There are 9 crystals of space group Pmmm to choose from, and the aim is a maximum zone-centre phonon frequency without LO shift of 278.7 cm⁻¹, within 7.0 cm⁻¹. Each candidate's maximum zone-centre phonon frequency without LO shift is computed separately at the LDA level in VASP 6.6.1. The table below lists the volume per atom of each candidate, taken from calculations carried out previously.

```
candidate,volume per atom (Å³)
Hg3SiTe,24.0
TiNbSi2,14.6
HfTiSi2,15.2
NbCoRuMo,13.8
ZrHfSi2,16.9
K2PtSeS,23.9
RbPbIBrCl,39.5
TiVSi2,13.1
Ti4CN3,9.2
```

Among crystals of space group Pmmm, a larger volume per atom has generally gone together with a lower maximum zone-centre phonon frequency without LO shift in earlier results. The search makes use of this.

The calculation for K2PtSeS, the first candidate, yields 347.3 cm⁻¹. This is too high, so a crystal with a larger volume per atom is taken next: Hg3SiTe, whose volume per atom is 24.0 Å³. It gives 274.2 cm⁻¹. At 274.2 cm⁻¹, the result for Hg3SiTe meets the target, and the search is complete after two runs.